Aim: a crystal among 12 crystals that contain zinc with a band gap of 4.27 eV, within 0.10 eV. Method: mBJ in VASP 6.6.1, one candidate at a time. I took the crystal structures from a previous relaxation with r2SCAN. For every candidate I already have the mean atomic mass:

\begin{tabular}{lr}
\hline
candidate & mean atomic mass (u) \\
\hline
ZnCdW2O8 (P2) & 56.1 \\
Zn4SiGeO8 (P3m1) & 35.0 \\
CdZnS2 (P-4m2) & 60.5 \\
ZnCdSiGeO6 (Pc) & 37.4 \\
Zn3HgSeS3 (R3m) & 71.5 \\
Mg4Zn3O7 (R-3m) & 29.0 \\
MgZnCd2O4 (Pm) & 47.3 \\
CaZn3O4 (Amm2) & 37.5 \\
MgZnHg6Se2S6 (Cm) & 102.7 \\
Zn2GeSn2O8 (C2/m) & 43.8 \\
Mg2Zn3O5 (Cm) & 32.5 \\
Ca3ZnS4 (Pm-3m) & 39.2 \\
\hline
\end{tabular}

Guide for the search: among crystals that contain zinc, earlier results show that a higher mean atomic mass mostly comes with a smaller band gap.

For the first candidate, Zn3HgSeS3, the result is 2.24 eV.

Since the result falls short of the target, I choose Zn4SiGeO8, with a lower mean atomic mass of 35.0 u. It yields 4.24 eV.

This crystal is the one I was looking for, so the search ends here.